Using VASP 6.6.1 with PBE, we search for the biaxial strain in the (001) plane that gives Zn3CdO4 (Amm2) a volume per atom of 13.652 Å³, accepting any result within 0.008 Å³ of this value. Only the settings 0, +1.5, +3 and +4.5 % are admissible in the runs, which means that the search proceeds over these values alone.

We begin at 0 %, where the calculation yields 13.485 Å³. As the current result is too low and stretching a crystal usually gives it more volume, the search continues on the side this indicates, with +1.5 %. That run gives 13.567 Å³. A linear estimate based on the two latest runs puts the target near +3.1 %. Running at +3 %, the nearest available setting, we obtain 13.620 Å³. Fitting a straight line to the last two results suggests a setting of about +3.9 %. The run at +4.5 %, which is closest to this estimate, gives 13.648 Å³. The result therefore agrees with the target of 13.652 Å³ within the tolerance, and no further runs are needed.